I looked for the biaxial strain in the (001) plane that gives TiSi2O6 (C2) a volume per atom of 14.984 Å³, allowing 0.030 Å³ either way. The calculations use AM05+U in VASP. The available runs cover -2.4, -1.6, -0.8 and 0 % and nothing in between.

Starting at 0 %, I obtain 15.419 Å³.

At this point the value was too high, and it is known that stretching a crystal usually gives it more volume. Following that, I tried −0.8 %, which gave 15.210 Å³.

From a straight line through the last two runs I expect the target near −1.67 %, so I go to −1.6 %, the closest available. The result is 14.995 Å³.

This lies close enough to the target of 14.984 Å³, and I stopped after three runs.